Our task is to find the biaxial strain in the (100) plane for which the maximum zone-centre phonon frequency without LO shift of AlGaInSb3 (Imm2) comes to 308.3 cm⁻¹, allowing a deviation of 0.6 cm⁻¹. The calculations are done with PBEsol in VASP 6.6.1. The calculations can only be run at the following settings: -1, 0, +1 and +2 %.

A first run at +1 % returns 312.0 cm⁻¹. The result lies above the target, but from a single run the right direction is unknown. A run at -1 % gives 319.6 cm⁻¹. The last two runs define a straight line, and it meets the target at about +2.0 %. Since +2 % is the nearest setting we can use, we run there and find 307.9 cm⁻¹. This meets the target within the tolerance, and the search stops here. All together, three runs were made.